We search among 11 crystals that contain sulfur for a crystal with a band gap of 1.991 eV, within 0.100 eV. We calculate the band gap for one candidate at a time with HSE06@PBE in GPAW. The crystal structures come from a prior relaxation with PBE.

The table below lists the mean atomic mass, which we know in advance for all candidates.

| candidate | structure | mean atomic mass (u) |
|---|---|---|
| SiS2 | I-42d | 31 |
| LiAuS2 | C2/c | 67 |
| Zr3HfS8 | P-4m2 | 59 |
| Al4SiGeS10 | Pmn2_1 | 33 |
| LiBS2 | I-42d | 20 |
| ZnCd2S3 | P3m1 | 64 |
| Mg3Hg3SeS5 | Cm | 76 |
| Cd2HgS3 | P6_3mc | 87 |
| CsRbSb4S8 | P1 | 69 |
| Ca2SeS | P-6m2 | 48 |
| Cd3SeS2 | P3m1 | 80 |

The choice of candidates follows a trend seen in earlier results for crystals that contain sulfur. In these, a higher mean atomic mass usually comes with a smaller band gap.

For Al4SiGeS10, the first candidate, the calculation gives 3.022 eV. The value exceeds the target. We therefore choose Zr3HfS8, whose mean atomic mass is higher at 59 u, and obtain 1.939 eV. This crystal is therefore the one we look for, and the search ends.